### Finding the biaxial strain in the (010) plane that gives Zn4TeSe2S (Pm) a target density

At which biaxial strain in the (010) plane does the density of Zn4TeSe2S (Pm) reach 5.107 g/cm³, within 0.010 g/cm³? Calculations with PET-MAD-S 1.6 in UPET 0.3.1 answer this. Each run must use one of the following settings: -1.5, -0.75, 0, +0.75 and +1.5 %.

The first run, at 0 %, gives 5.157 g/cm³. The current value is too high. Since stretching a crystal usually lowers its density, the next run uses +0.75 %, which gives 5.103 g/cm³. The tolerance is met, which completes the search after two runs. By interpolation, the setting for exactly 5.107 g/cm³ is about +0.694 %.